We look for the pressure that gives Pd (fcc) an elastic constant C11 of 296.2 GPa, within 2.0 GPa, using PBEsol calculations in Quantum ESPRESSO. Runs can only be set up at the following settings: 0, 2, 4, 6 and 8 GPa.

Starting at 0 GPa, the result is 246.4 GPa.

Since the starting setting was an extreme one and its result came out too low, the search can only move in one direction. Trying 4 GPa gives 271.2 GPa.

Drawing a straight line through the last two results gives an estimate of about 8.0 GPa. We run at 8 GPa, the nearest available setting, and get 295.4 GPa.

With this, the result is within the tolerance and we stop after three runs.